Using PBEsol in the unnamed code, we look for the uniaxial strain along x at which the shortest interatomic distance of GaN (wurtzite) equals 1.949 Å to within 0.001 Å. Keep in mind that calculations are available only at 0, +0.6, +1.8, +2.4 and +3 %, so the answer has to be one of these settings.

The calculation at +1.8 % comes out at 1.955 Å. So far the result is too high. Recall that stretching a crystal usually moves its atoms apart. Following that, we try +0.6 % next and obtain 1.949 Å. This meets the target of 1.949 Å within the tolerance, so no further runs are needed.